For HfSnO4 (P2/c), the band gap should reach 3.186 eV, within 0.006 eV. The biaxial strain in the (010) plane needed is found with PBE in Quantum ESPRESSO 7.5. Calculations are available only at -3.6, -2.4, -1.2 and 0 %.

At -3.6 %, the first run gives 3.293 eV. At the first setting, which lies at one end of those available, the value is too high. It follows that the next candidate is -2.4 %. This run gives 3.275 eV.

Since the last step fell short, the search moves on to -1.2 %, which gives 3.237 eV. A straight line through the last two runs reaches the target at about +0.4 %. The nearest available setting, 0 %, gives 3.182 eV. That lies close enough to the target of 3.186 eV, and the search stops here.